## Search over pressure for a wanted density of LaAlGe (I4_1md)

Calculations with PET-OMat-S in UPET were used to find the pressure at which LaAlGe (I4_1md) has a density of 5.620 g/cm³, within 0.006 g/cm³. No runs can be made at settings other than 0, 0.5, 1 and 1.5 GPa.

The first run, at 0 GPa, gave 5.578 g/cm³. Because the result so far was too low and pressure raises the density, 1 GPa was chosen next. It gave 5.659 g/cm³. By a linear estimate through the last two runs, about 0.52 GPa would be needed. At 0.5 GPa, the nearest setting available, 5.619 g/cm³ was obtained. The target of 5.620 g/cm³ is met within the tolerance, so no further runs were needed.

The table below gives every run mentioned above, in the sequence in which it was carried out.

```
pressure (GPa)  density (g/cm³)
0                         5.578
1                         5.659
0.5                       5.619
```